Volume per atom of BiP6 (C2/m) as a function of strain along [001] under uniaxial stress

Target: a volume per atom of 18.542 Å³ for BiP6 (C2/m), within 0.006 Å³. Setting varied: strain along [001] under uniaxial stress. Method: PBEsol in SIESTA. Values are available at 0, +0.5, +1 and +1.5 %. Other settings have no entries.

At +1.5 %, the first run gives 18.621 Å³.

The last value was too high. It is known that stretching a crystal usually gives it more volume. The next run therefore uses +0.5 %, and the result is 18.542 Å³. This is within the tolerance. The search ends here.